Which of 14 crystals of three elements has a maximum atomic spin moment of 1.43 μB, within 0.20 μB? We calculate the maximum atomic spin moment with PBE+U in VASP, one candidate at a time.

The table lists the volume per atom of every candidate, taken from earlier calculations.

```json
[
  {"candidate": "Mn5FeO8", "structure": "Cm", "volume per atom (Å³)": 11.6},
  {"candidate": "K3CrF6", "structure": "Fm-3m", "volume per atom (Å³)": 17.7},
  {"candidate": "V7PbO12", "structure": "C2/m", "volume per atom (Å³)": 11.1},
  {"candidate": "Gd3Al2Ge2", "structure": "Cmcm", "volume per atom (Å³)": 23.1},
  {"candidate": "LiFe3F7", "structure": "C2/c", "volume per atom (Å³)": 12.5},
  {"candidate": "GdCdBi2", "structure": "P6/mmm", "volume per atom (Å³)": 30.7},
  {"candidate": "EuHgGe", "structure": "Imm2", "volume per atom (Å³)": 25.8},
  {"candidate": "LiMn5F12", "structure": "Cmmm", "volume per atom (Å³)": 13.0},
  {"candidate": "MnAu2O3", "structure": "Pmmn", "volume per atom (Å³)": 13.7},
  {"candidate": "GdTl6Fe6", "structure": "Immm", "volume per atom (Å³)": 18.8},
  {"candidate": "Gd2Tl9Ru3", "structure": "Cmcm", "volume per atom (Å³)": 23.6},
  {"candidate": "Sr4Ni2O7", "structure": "Cmce", "volume per atom (Å³)": 14.2},
  {"candidate": "Ba2Mn3F10", "structure": "C2/m", "volume per atom (Å³)": 15.3},
  {"candidate": "Eu4Pd5P5", "structure": "Cmcm", "volume per atom (Å³)": 20.2}
]
```

Earlier results for crystals of three elements show a trend: the volumes per atom and maximum atomic spin moments mostly rise together. This trend steers the choice of the next candidate.

1. For GdCdBi2, the first candidate, the calculation gives 6.96 μB.
2. The value is too high. Next comes Sr4Ni2O7, with a smaller volume per atom of 14.2 Å³, and it gives 1.31 μB.

That is within the tolerance, so this crystal is the one sought. The search stops here.